The goal is a mean nearest-neighbour distance of 2.12 Å, within 0.02 Å. We test 9 crystals of four elements one by one, using SevenNet-l3i5+D3(BJ) in SevenNet.

For each candidate, the known mean atomic mass is given below.

```
candidate           mean atomic mass (u)
AlGa3As2P2 (Cm)                     56.0
Ba2HfTiO6 (P4mm)                    59.7
Rb2KAlF6 (Fm-3m)                    35.1
Ti2GeSnO8 (Immm)                    34.6
WMoSe2S2 (P3m1)                     83.6
Na3LiC2O6 (P-6m2)                   16.3
ZnGaTlO4 (R3m)                      57.6
Cs2SI3Br3 (R3m)                    102.0
Ba2TiSnO6 (P4/mmm)                  53.7
```

Among crystals of four elements, those with a higher mean atomic mass mostly have a larger mean nearest-neighbour distance, according to earlier results. The search uses this trend.

First, WMoSe2S2: the mean nearest-neighbour distance is 2.45 Å. Since the value is too high, we try ZnGaTlO4. Its mean atomic mass of 57.6 u is lower. The result is 2.02 Å. Linear estimate: a mean atomic mass of about 63.6 u. Nearest remaining candidate: Ba2HfTiO6, at 59.7 u. Result: 2.15 Å. We report a negative result. Based on the data and the selection rule, the sought crystal should have a mean atomic mass from 57.6 u to 59.7 u. The remaining candidates all lie outside this interval. Ba2HfTiO6 came closest, with 2.15 Å.